For TaNbO5 (P2_1/m), the strain along [010] under uniaxial stress is sought at which the volume per atom equals 14.55 Å³, with a tolerance of 0.03 Å³. The values are obtained from calculations with PET-OMat-S in UPET 0.3.1. Results can be obtained at -2.4, -1.2, 0, +1.2 and +2.4 %, and at no other settings.

A first calculation is carried out at 0 % and returns 14.28 Å³. The result so far is too low. The relation that stretching a crystal usually gives it more volume determines the side on which the search continues, and the calculation at +1.2 % yields 14.41 Å³. Drawing a straight line through the two most recent runs gives an estimate of about +2.5 %. Of the available settings, +2.4 % lies nearest, and the run there gives 14.55 Å³. This value lies within the tolerance, and the search concludes.